Among 11 crystals of space group Pmc2_1, the aim is to find a crystal with a Debye temperature of 273.60 K, within 9.00 K. Each candidate is calculated in turn, using PBEsol in VASP 6.6.1.

Earlier calculations already provide the volume per atom for every candidate, and these values are collected in the following table.

```json
[
  {"candidate": "Zn2TeSe", "volume per atom (Å³)": 25.09},
  {"candidate": "GaInAsN", "volume per atom (Å³)": 18.48},
  {"candidate": "MgZnO2", "volume per atom (Å³)": 11.85},
  {"candidate": "ZnBeTe2", "volume per atom (Å³)": 24.88},
  {"candidate": "PdPtSi2", "volume per atom (Å³)": 14.72},
  {"candidate": "GaAlSb2", "volume per atom (Å³)": 28.95},
  {"candidate": "TiWO5", "volume per atom (Å³)": 15.97},
  {"candidate": "GaInN2", "volume per atom (Å³)": 13.29},
  {"candidate": "ZrIr2MoSi2", "volume per atom (Å³)": 14.85},
  {"candidate": "AlTlPN", "volume per atom (Å³)": 18.05},
  {"candidate": "AlGaPN", "volume per atom (Å³)": 15.05}
]
```

Since, among crystals of space group Pmc2_1, the Debye temperature has mostly been lower where the volume per atom is larger, the workflow takes this into account when choosing the next candidate.

The first candidate is Zn2TeSe, whose Debye temperature comes out as 242.47 K.

With the last result too low, ZnBeTe2 is chosen next for its smaller volume per atom of 24.88 Å³. Its calculation gives 267.51 K.

This crystal satisfies the target within the tolerance, which ends the search after two runs.